Using r2SCAN+rVV10 in VASP, we go through 13 films that contain silicon one by one, looking for an ionisation energy of 8.48 eV within 0.10 eV. All calculations start from structures relaxed with PBE. For each candidate, the band gap from earlier calculations is as follows.

| candidate | crystal structure | film | band gap (eV) |
|---|---|---|---|
| SiSnSeO3(100) | – | 9 Å, Se at the surface | 0.6 |
| Si2SeO3(001) | – | 7 Å, Se at the surface | 2.8 |
| TiSiO4(100) | Cmmm | 12.6 Å | 1.8 |
| Si3Pb2C5(100) | C2 | 15.0 Å | 1.1 |
| Si15Sb2N18(0001) | – | 7 Å, Sb at the surface | 1.7 |
| SiC(10-10) | wurtzite | 13.4 Å, H-capped | 3.0 |
| MgSiO3(0001) | R-3 | 9.1 Å | 4.7 |
| Si2SO3(001) | – | 7 Å, S at the surface | 3.3 |
| SiO2(001) | – | 7 Å, O at the surface | 4.1 |
| SiSn(0001) | P-6m2 | 7.0 Å, H-capped | 0.6 |
| MgSiP2(010) | Pna2_1 | 12.1 Å | 1.9 |
| SiGe3(10-10) | P6_3mc | 7.0 Å, H-capped | 1.2 |
| SnSiO4(010) | Cmmm | 6.5 Å | 2.0 |

Past results for films that contain silicon point the way: a larger band gap has mostly come with a higher ionisation energy, and the choice follows from that.

The search begins with Si2SO3(001). Its ionisation energy is 7.36 eV.

Too low a value calls for a larger band gap. The candidate SiO2(001), with 4.1 eV, is calculated next and gives 8.42 eV.

That fits the target of 8.48 eV, so this crystal is the answer.